## Which of the crystals that contain tin reaches a wanted band gap

Which of 12 crystals that contain tin has a band gap of 0.678 eV, within 0.100 eV? I calculate the band gap with PBEsol in VASP 6.6.1, one candidate at a time. The geometries used here had been relaxed with PBE in advance. The table gives the known mean atomic mass of each candidate.

| candidate | structure | mean atomic mass (u) |
|---|---|---|
| CdSnO3 | R32 | 56 |
| Si2SnO6 | C2/c | 30 |
| Co3Ag3Au2Sn4 | P2/m | 114 |
| CdSnTeSe | R3m | 109 |
| Cu3Ag3Sn2 | R-3m | 94 |
| SiGe2Sn | P3m1 | 73 |
| Sr2ZrSnO6 | C2/m | 48 |
| Sn2Pb4TeSeS4 | Amm2 | 117 |
| MgSnO2 | Imma | 44 |
| BaSr2Sn3O9 | P-3m1 | 54 |
| SnPb4Se3S2 | R-3m | 125 |
| Mn3SnN | P-4m2 | 60 |

In earlier results for crystals that contain tin, the band gap mostly falls as the mean atomic mass rises, so a higher mean atomic mass points to a smaller band gap. I picked candidates on that basis.

My first calculation is for Si2SnO6 and gives 2.950 eV. The result is too high. I move to a higher mean atomic mass and try Cu3Ag3Sn2 (94 u), which gives 0.000 eV. Drawing a straight line through the last two results, I expect the target at a mean atomic mass of about 79 u. SiGe2Sn, with 73 u, is nearest and gives 0.000 eV. Since the value is below the target, I choose CdSnO3, whose mean atomic mass is lower at 56 u. Its result is 0.336 eV. A linear estimate gives a mean atomic mass of about 39 u. The nearest remaining candidate is MgSnO2 with 44 u, and its result is 1.748 eV. A linear estimate from the last two results points to a mean atomic mass near 53 u. The closest remaining candidate is BaSr2Sn3O9, at 54 u, which gives 0.728 eV. With this result, the search is complete. This is the crystal I was after.